A screen of crystals of space group P3m1 that contain sulfur by density

We look for a crystal with a density of 5.0 g/cm³, allowing 0.1 g/cm³, among 15 crystals of space group P3m1 that contain sulfur. One candidate at a time is calculated with MACE-MPA-0 in MACE.

The mean atomic mass of each candidate is already known and is listed in the table below.

| candidate | mean atomic mass (u) |
|---|---|
| Cu6Te2Se3S | 75.5 |
| Zn5Hg3S8 | 74.1 |
| Zn3PbS4 | 66.4 |
| Zn4S3O | 46.7 |
| Cd3Pb3SeS5 | 99.8 |
| MnZnSeS | 57.8 |
| SnPb2Se2S | 120.5 |
| Cd5HgS6 | 79.6 |
| Mg2Cd4Se3S3 | 69.3 |
| ZnSn2S3 | 66.5 |
| MgZnHgS3 | 64.4 |
| Mg6TeSeS4 | 40.1 |
| ZnHgPbS3 | 94.9 |
| Mg2Zn2SeS3 | 44.3 |
| CdHgS2 | 94.3 |

For crystals of space group P3m1 that contain sulfur, previous results suggest a simple guide: where the mean atomic mass is higher, the density is mostly higher as well. The candidates are picked with this in mind.

The first calculation, for SnPb2Se2S, gives a density of 7.0 g/cm³. Because this is too high, we try Cd5HgS6, which has a lower mean atomic mass (79.6 u), and obtain 5.0 g/cm³. The search ends with this crystal, after two runs.